**Locating a required work function among films that contain bismuth**

This search aims to identify, among 9 films that contain bismuth, one whose work function equals 4.02 eV within 0.06 eV. The work function of each candidate is computed individually with PBE in Quantum ESPRESSO. The following table gives, for each candidate, the mean nearest-neighbour distance taken from earlier calculations.

| candidate | crystal structure | film | mean nearest-neighbour distance (Å) |
|---|---|---|---|
| GaNi2Bi(100) | Pmn2_1 | 6.1 Å | 2.47 |
| Ca2Bi(100) | I4/mmm | 12.1 Å | 3.24 |
| NaYBi(100) | I4/mmm | 6.7 Å | 3.20 |
| La2BiO2(100) | I4/mmm | 8.2 Å | 2.48 |
| In2BiP(100) | – | 10 Å, P at the surface | 2.76 |
| NiBi2(001) | C2/m | 10.9 Å | 2.66 |
| LuBi(001) | rock salt | 12.4 Å | 3.07 |
| Ba3SrBi2(100) | Immm | 8.0 Å | 3.60 |
| NiBi(10-10) | NiAs type | 7.2 Å | 2.61 |

Earlier results for films that contain bismuth show that those with a larger mean nearest-neighbour distance mostly have a smaller work function. This guides the choice of candidates.

The first crystal taken up is NaYBi(100), and its work function is found to be 3.24 eV. The result lies below the target. Moving to a smaller mean nearest-neighbour distance, the next candidate is In2BiP(100) (2.76 Å), which gives 4.33 eV. The result lies above the target. Moving to a larger mean nearest-neighbour distance, the next candidate is LuBi(001) (3.07 Å), which gives 4.04 eV. This satisfies the tolerance, so the crystal is the one sought. The search required three runs in total.